Target: a Young's modulus of 51.39 GPa ± 0.70 GPa for Ga4SbAs2P (Pm). Setting varied: share of Ga replaced by In. Method: MACE-MPA-0 in MACE. Runs are available only at 25, 50, 75 and 100 %.

The first run, at 75 %, gives 59.09 GPa. The value exceeds the target. With a single point the direction is unknown, so the next run is at 25 %, giving 66.20 GPa.

The direction was wrong. A run at 100 %, on the opposite side, gives 51.70 GPa. This meets the target of 51.39 GPa within the allowed deviation. No further runs are needed.

The following table gives every run in the sequence in which it was carried out.

```
share replaced (%),Young's modulus (GPa)
75,59.09
25,66.20
100,51.70
```